The lattice parameter a of BaTe (rock salt) depends on the share of Te replaced by Se. Which share of Te replaced by Se gives 6.66 Å, within 0.02 Å? PBEsol calculations in SIESTA 5.4.2 are used to find out. Runs are available only at 0, 25, 50, 75 and 100 %.

Starting at 100 % gives 6.56 Å.
The first run used the setting at the end of the range, and its value was too low. Only settings on one side remain. The next run uses 50 % and gives 6.77 Å.
The last two runs, joined by a straight line, point to about 76 %. The closest available setting is 75 %, which gives 6.67 Å.
That is close enough to 6.66 Å. Search done after three runs.